Search over pressure for a target product of resistivity and mean free path of ZrH2 (I4/mmm)

Goal: a product of resistivity and mean free path of 19.23 ×10⁻¹⁶ Ω m² (tolerance 0.03 ×10⁻¹⁶ Ω m²) for ZrH2 (I4/mmm), by adjusting the pressure. Method: r2SCAN in the unnamed plane-wave code. In this setup, runs are possible only at 0, 4, 8 and 16 GPa.

I started at 0 GPa and obtained 19.42 ×10⁻¹⁶ Ω m². Because the first result was too high at the extreme setting, only one side of the range is left to search. I took 4 GPa next and obtained 19.23 ×10⁻¹⁶ Ω m². The result lies within the tolerance of the target, so no further runs are needed.